# Dependence of the electron affinity of GaAlN2 (R3m) on thickness of a film with (11-20) faces

At which thickness of a film with (11-20) faces does the electron affinity of GaAlN2 (R3m) reach 3.78 eV, within 0.01 eV? PBEsol calculations in Quantum ESPRESSO 7.5 are used to find out. Runs are available only at 4.7, 6.3, 7.8 and 9.4 Å.

The search starts at 4.7 Å, where the value is 4.01 eV.

The starting run, at the edge of the range, returned a value above the target. This leaves settings on a single side. The run with 6.3 Å follows and yields 3.78 eV.

The search is complete after two runs, since this value is within the tolerance.